## The share of Ti replaced by Hf needed for a chosen volume per atom in TiC (rock salt)

Target: a volume per atom of 12.0 Å³ for TiC (rock salt), with a tolerance of 0.1 Å³. We vary the share of Ti replaced by Hf and calculate each case with PBE in ABINIT 10.8.3. Any run has to use one of 0, 25, 50, 75 and 100 %. Settings in between are not available.

At 50 % the result is 11.5 Å³.
This is below the target, and one run is not enough to know which way to move. At 25 % the result is 10.9 Å³.
Fit a straight line to the last two results and the target lands at roughly 71 %. At 75 %, the nearest setting, we get 12.1 Å³.
The result matches 12.0 Å³ within the tolerance, which ends the search after three runs.